**Sheets that contain selenium: selection of a candidate by electron affinity**

This search examines 12 sheets that contain selenium for an electron affinity of 3.8 eV, with a tolerance of 0.1 eV. Each candidate is calculated individually with r2SCAN+rVV10, using VASP 6.6.1. The crystal structures used in these calculations had previously been relaxed with PBE+D3(BJ).

For each candidate, the band gap is available from earlier calculations. The values are as follows.

\begin{tabular}{lrr}
\hline
candidate & form & band gap (eV) \\
\hline
Bi2Se2S & 3 layers & 0.60 \\
Ga2SeS & 4 layers & 1.84 \\
Hf2TeSe3 & 2 layers & 0.15 \\
Sc2CdSe4 & single layer & 1.57 \\
HfSe2 & 2 layers & 0.74 \\
BiSbSe2I2 & 2 layers & 1.63 \\
Sb2TeSe2 & single layer & 1.08 \\
ZrHfSe4 & single layer & 0.71 \\
GaSe & single layer & 2.51 \\
Pt2Se3S & single layer & 0.36 \\
SnSe2 & single layer & 1.03 \\
WSe2 & single layer & 1.78 \\
\hline
\end{tabular}

For sheets that contain selenium, earlier results indicate that the electron affinity is mostly smaller where the band gap is larger. This trend is used to choose the next candidate. HfSe2 is calculated first. Its electron affinity is 5.1 eV. The value is above the target. A larger band gap is therefore sought, and Ga2SeS (1.84 eV) is calculated next, giving 3.8 eV. The search among the crystals is therefore complete, with this crystal meeting the target of 3.8 eV.